We look for the biaxial strain in the (001) plane at which RbAlO2 (Fd-3m) has a volume per atom of 16.34 Å³, within 0.01 Å³. The runs use PBEsol in VASP. Calculations exist for 0, +0.8, +1.6 and +2.4 % and for no other settings.

The first run, at 0 %, gives 16.27 Å³. Because stretching a crystal usually gives it more volume, a result that is too low calls for a move toward +1.6 %. That run gives 16.41 Å³. The linear estimate is about +0.80 %. We use +0.8 %, the nearest setting, and obtain 16.34 Å³. The value is close enough. The search ends after three runs.